Finding a target longitudinal speed of sound within crystals of space group C2/m

Among 13 crystals of space group C2/m, I search for a longitudinal speed of sound of 2.588 km/s within 0.100 km/s, using SevenNet-l3i5 in SevenNet for one candidate after another. For each candidate, the mean nearest-neighbour distance is available from earlier calculations:

```
candidate   mean nearest-neighbour distance (Å)
CoNi2Sn2S2                                 2.32
Co3Cu2                                     2.47
Na7LiO8                                    1.98
CuIr                                       2.48
RbSrFe4As4                                 2.52
Sc2CoRuO6                                  2.00
Ag2Sb8O21                                  2.04
Y2Si2S7                                    2.24
CaCdF4                                     2.38
Bi8TeSe3O8                                 2.53
LaYSi2O7                                   1.77
Rb6Br5Cl                                   3.58
Y2Si2Se7                                   2.39
```

In earlier results for crystals of space group C2/m, the longitudinal speed of sound mostly falls as the mean nearest-neighbour distance rises, so a larger mean nearest-neighbour distance points to a lower longitudinal speed of sound. I picked candidates on that basis. I start with Ag2Sb8O21, whose longitudinal speed of sound comes out at 5.896 km/s. The result is too high. I move to a larger mean nearest-neighbour distance and try Rb6Br5Cl (3.58 Å), which gives 2.533 km/s. This crystal meets the target of 2.588 km/s, which ends the search.